We search 11 crystals that contain selenium for a band gap of 1.52 eV, within 0.06 eV. Each candidate is calculated in turn with HSEsol in VASP 6.6.1. The geometries come from an earlier relaxation with r2SCAN+D3(BJ).

The mean atomic mass of each candidate is already known. The table lists it.

```
candidate    structure  mean atomic mass (u)
Sb4Te5Se            Cm                   120
Ta2WSe4S2         P3m1                   103
Sb4Te5Se          C2/m                   120
HfTiSe3S          C2/m                    83
BiSbTe2Se       P2_1/m                   133
Al2TeSe            R3m                    65
ZnSiSe3            R-3                    66
ZrSe2           P2_1/c                    83
Pt3MoTe2Se6       Pmm2                   118
W4Se5O3             Cm                    98
Al2TeSe          P-6m2                    65
```

For crystals that contain selenium, a higher mean atomic mass mostly goes with a smaller band gap. The search uses this trend to pick candidates.

First comes Sb4Te5Se (Cm). Its result is 0.50 eV. The result is too low. We turn to a lower mean atomic mass and choose ZrSe2 (83 u). It yields 0.95 eV. The value falls short of the target. A lower mean atomic mass is called for. Al2TeSe (P-6m2) has 65 u and gives 1.54 eV. This crystal meets the target of 1.52 eV. No more candidates need testing.